At what biaxial strain in the (10-10) plane does the density of SiGe2Sn (R3m) reach 4.729 g/cm³, within 0.007 g/cm³? Calculations with PET-OMat-S in UPET 0.3.1 answer this. The choice of setting is limited to -1, -0.5, 0, +0.5 and +1 %.

The first run, at 0 %, gives 4.696 g/cm³. Current value: too low. Because stretching a crystal usually lowers its density, we move to -1 %. Result: 4.763 g/cm³. The linear estimate from the last two runs is about -0.49 %. We take -0.5 %, the nearest available, and obtain 4.731 g/cm³. Close enough to the target of 4.729 g/cm³. The search ends after three runs.